# Finding the biaxial strain in the (10-10) plane that gives Ti6VSiC4 (P-6m2) a chosen density

We look for the biaxial strain in the (10-10) plane that brings the density of Ti6VSiC4 (P-6m2) to 4.76 g/cm³, allowing a tolerance of 0.01 g/cm³. The calculations use PBEsol in VASP 6.6.1. Since calculations could be done at 0, +1, +2 and +3 % only, the question must be answered among these values.

The search opens with a run at +3 %, which gives 4.62 g/cm³. The value so far is too low. Since stretching a crystal usually lowers its density, the next setting to try is +1 %, which gives 4.76 g/cm³. The run at +1 % gives 4.76 g/cm³ and so meets the target. In total we needed two runs.